Tersoff calculations in LAMMPS locate the biaxial strain in the (010) plane that gives Si3Ge (Pmn2_1) a mean nearest-neighbour distance of 2.364 Å, within 0.002 Å. The setup permits calculations at -1.5, 0, +1.5 and +3 % and at no other settings.

The first run, at +1.5 %, gives 2.374 Å. The current result is too high, and stretching a crystal usually moves its atoms apart. The search therefore tries -1.5 % next and obtains 2.346 Å.

A linear estimate from the last two results points to roughly +0.4 %, so the next run goes to 0 %, the closest available setting, and returns 2.363 Å. The result lies within the tolerance, which ends the search after three runs.